Which of the crystals of three elements has the wanted density

The goal is to find which of 12 crystals of three elements has a density of 3.951 g/cm³, within 0.200 g/cm³. The density is calculated with LDA in GPAW, one candidate at a time. The following table gives the mean atomic mass of each candidate, which is already known.

```
candidate  structure  mean atomic mass (u)
TaNbRu2      Heusler                   119
Si2GeN4           Pm                    26
CuSbN2         I-42d                    53
SiGe10Sn          Pm                    73
Na3HI2        P4/mmm                    54
Al2TlP3        I-4m2                    59
HfNbB4        P6/mmm                    52
CoAgO2          R-3m                    50
TaMnGe4         C2/m                    88
Hf2GeN4          R3m                    69
Ge4Se3S       P4/mmm                    70
Si3GeC4         P3m1                    26
```

Earlier results for crystals of three elements show a trend. Those with a higher mean atomic mass mostly have a higher density. We use this to guide the choice.

First, CuSbN2 is calculated. The result is 6.991 g/cm³.

The last result is above the target. So I looked for a lower mean atomic mass. Si3GeC4 has a mean atomic mass of 26 u and gives 4.019 g/cm³.

The result lies within the tolerance. This crystal is the answer, found after two runs.